## The share of Te replaced by S at which SrTe (rock salt) reaches a given lattice parameter a

The task is to find the share of Te replaced by S at which SrTe (rock salt) has a lattice parameter a of 6.079 Å, within 0.030 Å. The runs use PBEsol+D3(BJ) in GPAW. The set of possible settings is fixed. It consists of 0, 25, 50, 75 and 100 %.

First run: 25 %, giving 6.383 Å. The result exceeds the target. To find the direction, a second run is made at 50 %. Result: 6.242 Å. By a linear estimate the target lies near 79 %. The nearest setting available is 75 %. Result: 6.084 Å. This lies within the tolerance. The search ends.